The goal is to find, among 12 crystals of three elements, one with an elastic constant C44 of 19 GPa ± 4 GPa. Each candidate is calculated with SevenNet-0 in SevenNet. Previous calculations provide the mean nearest-neighbour distance of every candidate, as listed below.

| candidate | structure | mean nearest-neighbour distance (Å) |
|---|---|---|
| GeSn6C5 | P3m1 | 2.251 |
| Cd2SeS | P3m1 | 2.604 |
| GaAlAs2 | I-42d | 2.481 |
| Tl2BrF | P4/mmm | 3.144 |
| Ga3AlN4 | Pm-3m | 2.109 |
| ScNbFe4 | F-43m | 2.566 |
| Mn2Co3Ni3 | P4mm | 2.494 |
| MnRuSn4 | I422 | 2.832 |
| NbFe6Si6 | P6/mmm | 2.396 |
| LiCo2Si | Heusler | 2.372 |
| KNbS3 | R3m | 2.514 |
| Ni2AuSn3 | P6_3/mmc | 2.598 |

Earlier results for crystals of three elements show that those with a larger mean nearest-neighbour distance mostly have a lower elastic constant C44. This guides the choice of the next candidate.

The first candidate is Cd2SeS, with an elastic constant C44 of 13 GPa. That is too low, so a crystal with a smaller mean nearest-neighbour distance comes next: ScNbFe4, with a mean nearest-neighbour distance of 2.566 Å. It gives 65 GPa. Since the value is too high, we choose Ni2AuSn3, whose mean nearest-neighbour distance is larger at 2.598 Å. The result is 32 GPa. Status: no hit. The results collected so far and the search rule narrow the mean nearest-neighbour distance of the wanted crystal to between 2.598 Å and 2.604 Å. None of the candidates not yet run lies inside this window. The closest value was 13 GPa, for Cd2SeS.